### Which of the crystals that contain lead has the elastic constant C11 we want

Here we have 11 crystals that contain lead, and we want the one whose elastic constant C11 is 52.88 GPa, within 9.00 GPa. We'll compute elastic constant C11 candidate by candidate with SevenNet-l3i5 in SevenNet. Let's start from what we have: the volume per atom of every candidate, known from earlier calculations.

| candidate | structure | volume per atom (Å³) |
|---|---|---|
| Ge3Sn4Pb | P3m1 | 31.786 |
| BaPbF4 | R-3m | 19.266 |
| ZrTiPb2O6 | P4/mmm | 13.797 |
| HgSnPb4S6 | P-3m1 | 25.842 |
| Ba3TaPb2O9 | P4/mmm | 16.160 |
| CdFeCoPb | P4mm | 16.976 |
| TiSiPb2O6 | P4/mmm | 11.498 |
| SnPb3 | R3m | 42.559 |
| SnPbSeO2 | P4/mmm | 18.849 |
| CdPbTe2 | P3m1 | 41.956 |
| Zn4PbTe2Se3 | R3m | 28.459 |

In crystals that contain lead, the trend from earlier results is that the elastic constant C11 is mostly lower where the volume per atom is larger. We'll let that guide the choice.

Our first calculation is for ZrTiPb2O6, and it gives 268.90 GPa.

Since the result is above the target, we pick Ge3Sn4Pb with its larger volume per atom of 31.786 Å³. That gives 58.74 GPa.

So this is the crystal we were looking for.